### NaLiNb2Se6 (R32): adjusting pressure to reach a wanted mean nearest-neighbour distance

We want to find the pressure at which NaLiNb2Se6 (R32) has a mean nearest-neighbour distance of 2.5425 Å, within 0.0040 Å. The runs are done with PBE, using GPAW. We should keep in mind that runs can only be made at the following settings: 0, 1.5, 3 and 6 GPa.

The first run, at 0 GPa, gives 2.5837 Å. The value so far is too high. Since pressure usually brings the atoms closer together, the next setting should lie on the side this indicates, and so we take 1.5 GPa, which gives 2.5602 Å. Treating the last two runs as lying on a straight line, the target falls at about 2.6 GPa. At 3 GPa, the nearest available setting, we find 2.5397 Å. That meets the tolerance, and we can stop after three runs.

It helps to have the runs side by side, so here they are in the order in which they were performed.

```json
[
  {"pressure (GPa)": 0, "mean nearest-neighbour distance (Å)": 2.5837},
  {"pressure (GPa)": 1.5, "mean nearest-neighbour distance (Å)": 2.5602},
  {"pressure (GPa)": 3, "mean nearest-neighbour distance (Å)": 2.5397}
]
```